The task is to find which of 10 crystals that contain sulfur has a band gap of 0.94 eV, within 0.08 eV. The band gap is calculated with PBE+D3(BJ)+U in VASP, one candidate at a time.

The following table gives, for each candidate, the volume per atom obtained in earlier calculations.

\begin{tabular}{lr}
\hline
candidate & volume per atom (Å³) \\
\hline
MgZn3Cd2Se3S3 (P31m) & 23.042 \\
Mg4Se3S (P-43m) & 24.868 \\
MgZnSeS (P3m1) & 22.219 \\
MgZn2CdS4 (P3m1) & 21.060 \\
Hg4Se3S (P-43m) & 28.618 \\
ZnCdSeS (P3m1) & 23.514 \\
Mg2Zn3CdSe3S3 (P31m) & 22.612 \\
ZnHgS2 (R3m) & 22.240 \\
Zn4Se3S (P-43m) & 21.391 \\
RbCd2AsS (I-4m2) & 31.841 \\
\hline
\end{tabular}

Among crystals that contain sulfur, a larger volume per atom has mostly gone together with a smaller band gap in earlier results, and the search makes use of this.

The search starts with ZnHgS2. Its band gap is 0.53 eV. Since the value is too low, the next candidate is MgZn2CdS4, with a smaller volume per atom of 21.060 Å³. Its result is 1.90 eV. A straight line through the last two results puts the target at a volume per atom of about 21.887 Å³. Of the remaining candidates, MgZnSeS comes nearest, at 22.219 Å³, and it gives 1.90 eV. At this point the search ends without a match. The results so far, together with the rule that guided the search, indicate that the crystal we want should have a volume per atom between 22.219 Å³ and 22.240 Å³. None of the untried candidates falls in that range. The closest result came from ZnHgS2, at 0.53 eV.